# Finding the biaxial strain in the (001) plane that gives SrO (rock salt) the wanted volume per atom

Task: find the biaxial strain in the (001) plane at which the volume per atom of SrO (rock salt) reaches 16.989 Å³, within 0.040 Å³. Calculations use PBEsol in the unnamed code. The run grid is fixed at -1.6, -0.8, 0, +0.8 and +1.6 %. Points between these settings cannot be run.

Start at 0 %. Result: 16.800 Å³.

The value so far is too low. Since stretching a crystal usually gives it more volume, the next setting is +1.6 %. It gives 17.200 Å³.

A linear estimate puts the target near +0.76 %. The run at +0.8 %, the nearest available, gives 16.999 Å³.

The target was 16.989 Å³. This result is within the tolerance, so the search stops.